This example searches among 10 crystals that contain zinc. The goal is a maximum zone-centre phonon frequency without LO shift of 311.54 cm⁻¹, within 20.00 cm⁻¹. Each run calculates one candidate with LDA in VASP 6.6.1.

The table lists the mean nearest-neighbour distance for each candidate. These values come from earlier calculations.

| candidate | mean nearest-neighbour distance (Å) |
|---|---|
| ZnSiN2 (R3m) | 1.769 |
| ZnHgS2 (R3m) | 2.352 |
| ZnHgSe2 (R3m) | 2.473 |
| Mg3ZnS4 (P3m1) | 2.374 |
| HfZn3 (Cu3Au type) | 2.779 |
| ZnAg (P4/mmm) | 2.669 |
| Mg3ZnO4 (P3m1) | 1.953 |
| ZnSnN2 (P3m1) | 2.021 |
| ZnHgO2 (R3m) | 1.986 |
| ZnCdSeS (R3m) | 2.375 |

To choose, we look at earlier results for crystals that contain zinc. There, a lower maximum zone-centre phonon frequency without LO shift mostly goes with a larger mean nearest-neighbour distance.

1. The search begins with Mg3ZnO4, which gives 659.48 cm⁻¹.
2. The value is above the target. The next candidate should have a larger mean nearest-neighbour distance. We take ZnCdSeS, whose mean nearest-neighbour distance is 2.375 Å. The result is 310.73 cm⁻¹.

This is the crystal sought. We found it after two runs.